The aim is to locate the strain along [0001] under uniaxial stress for which Lu (hcp) has a density of states near the Fermi level of 1.63 states/eV per atom, accurate to 0.01 states/eV per atom, and FLEUR MaX-R8.1 calculations at the WC level serve this purpose. Before these calculations, all structures were relaxed using PBEsol. Calculations are available only at -2, -1, 0, +1 and +2 %, so the answer has to be drawn from these settings.

A calculation at 0 % provides the starting value of 1.58 states/eV per atom. The result falls short of the target, but one run alone does not reveal which way to move, so a further calculation at -2 % follows and gives 1.49 states/eV per atom. Drawing a straight line through the last two points suggests roughly +1.1 %, so the run is made at the nearest setting, +1 %, which yields 1.63 states/eV per atom. This lies within the tolerance, and the search ended there.